At which biaxial strain in the (0001) plane does the band gap of Al2SbAs (P3m1) reach 0.39 eV, within 0.01 eV? To answer this, calculations with PBE+D2 in Quantum ESPRESSO 7.5 are run at several settings. The structures used here were not relaxed with the same method but had been relaxed beforehand with PBEsol. A run is possible at each of -3, -2, -1 and 0 %, and these are the only settings we can use.

Starting at 0 %, we obtain 0.32 eV. The first run already used a setting at one end of the available range, and its value came out too low. Only settings on one side of it are therefore left to try, so the search moves on to -2 %, which gives 0.43 eV. A linear estimate from the last two runs places the target at roughly -1.3 %, so the next run is at the nearest available setting, -1 %. It gives 0.38 eV. Since this is within the tolerance, no further runs are needed, and the search ends after three runs.

The table below lists all of the runs described above, in the order in which they were made.

\begin{tabular}{lr}
\hline
strain (\%) & band gap (eV) \\
\hline
0 & 0.32 \\
-2 & 0.43 \\
-1 & 0.38 \\
\hline
\end{tabular}